Searching crystals of space group R-3m for a target band gap

The question is which of 13 crystals of space group R-3m reaches a band gap of 2.335 eV, with a tolerance of 0.090 eV. PBEsol calculations in SIESTA 5.4.2 test one candidate at a time.

From earlier calculations, the formation energy of every candidate is already known.

```
candidate   formation energy (eV/atom)
MgNiO2                          -1.845
GaInN2                          -0.154
Y6ScInN8                        -1.857
Li4HgP2                         -0.515
AlIn3Cd2O8                      -1.855
Si5GeN8                         -1.130
Zr2Ti2C3N                       -1.209
AlCoCu2                          0.076
Ge4SnSe3S2                      -0.340
Zr3SiO8                         -3.089
TiTaSi2                         -0.322
Ti5C2N3                         -1.715
AlCoNi2                         -0.117
```

Among crystals of space group R-3m, a higher formation energy mostly goes with a smaller band gap, according to earlier results. The choice of candidate follows this. Calculated first, Y6ScInN8 gives a band gap of 0.297 eV. The value falls short, so the next candidate has a lower formation energy: Zr3SiO8 (-3.089 eV/atom), giving 2.345 eV. This crystal meets the target within the tolerance, which ends the search.